Among 14 single layers, we seek one whose ionisation energy is 7.25 eV, within 0.10 eV. Calculations with HSE06 in VASP 6.6.1 check the candidates one at a time. The structures themselves were not relaxed here. That was done before, with PBE. Past calculations have worked out the band gap for each of these crystals. The table below collects them.

| candidate | band gap (eV) |
|---|---|
| Pt3Se2S4 | 2.3 |
| Ge4Se3S | 1.8 |
| CrBr3 | 3.0 |
| ZnS | 3.8 |
| GaGeBiSe4 | 1.1 |
| AsI3 | 2.9 |
| BiI3 | 3.3 |
| MnSb2Te2Se2 | 1.0 |
| PbCl2 | 4.1 |
| ZrSn2S6 | 1.8 |
| CdCl2 | 5.3 |
| Hg2SnBr6 | 2.4 |
| SiSn2S6 | 2.1 |
| PbBi2Te4 | 1.4 |

A rule of thumb guides the next pick. In earlier results for single layers, those with a larger band gap mostly have a higher ionisation energy. For MnSb2Te2Se2, the first candidate, the ionisation energy is 5.42 eV. That falls short. Next is AsI3, whose band gap is larger at 2.9 eV. The calculation yields 6.83 eV. Draw a straight line through the last two points. It reaches the target at a band gap of roughly 3.5 eV. BiI3, at 3.3 eV, is the closest match left. It gives 7.21 eV. This crystal is the one that was sought, and the search stops.